## Matching a required effective electron mass within a set of crystals that contain sodium

We are looking for an effective electron mass of 0.782 mₑ, within 0.030 mₑ, among 14 crystals that contain sodium. The effective electron mass is calculated for one crystal at a time, with PBE in VASP. The table below lists the band gap of each candidate, known from earlier calculations.

```
candidate     structure  band gap (eV)
NaO                Immm          1.856
Na4SiGeS6            Cm          2.331
Na2HCl           P4/mbm          2.769
Na2SbH2I             Pm          0.459
Na2ZnSiO4            Pc          3.172
NaAlSi2N4           I-4          3.006
Na2CrInO4          C2/m          1.219
NaBr          rock salt          4.065
NaCu2AuHg2I8       F222          0.529
Na2BiH2I             Pm          0.373
Na3LiBrCl3         Ima2          4.314
NaZr2BiO6        P4/mmm          1.848
Na2NbSbO6        P4/mmm          0.794
Na4Bi3SbSe8        R-3m          1.115
```

Among crystals that contain sodium, a larger band gap has mostly gone with a larger effective electron mass in earlier results, which tells us where to look. Our first calculation is for Na4SiGeS6, and it gives an effective electron mass of 1.453 mₑ. Since the result exceeds the target, the next candidate has a smaller band gap. This is Na2BiH2I (0.373 eV), which gives 0.145 mₑ. Using a linear estimate through the last two points, we aim for a band gap of about 1.327 eV. That leads us to Na2CrInO4, with 1.219 eV, and the result is 0.383 mₑ. Being below the target, the result points to a larger band gap. For NaO (band gap 1.856 eV), the calculation gave 0.773 mₑ. So this crystal is the one we were looking for.